I looked for the strain along [11-20] under uniaxial stress that brings the transverse strain of AlInTe2 (R-3m) to 0.580 %, within 0.080 %, using PBE in VASP and trying one setting after another. Bear in mind that the calculations can be set up at -2.4, -1.2, +1.2 and +2.4 % and at no other settings.

The first run, at +2.4 %, gave −0.888 %. The value so far was too low, and since a crystal that is stretched in one direction usually shrinks across it, the next setting had to lie on the side that corrects this. I chose +1.2 %, which gave −0.441 %. The last two runs, joined by a straight line, point to about −1.5 %. I ran the nearest setting available, −1.2 %, which came out at 0.436 %. This was in the right direction but still short, so I continued to −2.4 % and got 0.842 %. No setting reached the target in the end. −2.4 % and −1.2 % are neighbours among the available settings, and 0.580 % lies between their results, yet neither result falls within the tolerance. The closer of the two is −1.2 %, with 0.436 %, and a straight line between them reaches the target at about −1.6 %.